At which biaxial strain in the (001) plane does the density of InN (zinc blende) come to 7.18 g/cm³, within a tolerance of 0.01 g/cm³? This is established through calculations with PET-OMAD-S+D3(BJ) using UPET. The set of permitted settings comprises -4.5, -3, -1.5 and 0 % and nothing beyond these.

An initial calculation at 0 % yields 7.02 g/cm³. It is known that stretching a crystal usually lowers its density. As the value at this stage is too low, the search proceeds to −1.5 %, which gives 7.09 g/cm³. According to a linear estimate from the last two runs, the target lies at about −3.4 %. The calculation is carried out at −3 %, the nearest available setting, and produces 7.18 g/cm³. This agrees with the target within the tolerance, so no further calculation is required.